### Fermi velocity of VMoC (P3m1) as a function of biaxial strain in the (11-20) plane

The aim is to find the biaxial strain in the (11-20) plane at which the Fermi velocity of VMoC (P3m1) reaches 4.43 ×10⁵ m/s, within 0.01 ×10⁵ m/s. This is determined with PBE calculations in VASP 6.6.1. Runs are available at -1, -0.5, 0, +0.5 and +1 % and at no intermediate or further settings.

The run at 0 % is the first and gives 4.54 ×10⁵ m/s. The value is above the target, and the direction of change is not yet known, so a second run is done at -1 %, giving 4.61 ×10⁵ m/s.

A linear estimate based on the last two runs gives +1.57 %. This is rounded to the nearest available setting, +1 %, which gives 4.43 ×10⁵ m/s. This is sufficiently close to the target of 4.43 ×10⁵ m/s, so the search ends after three runs.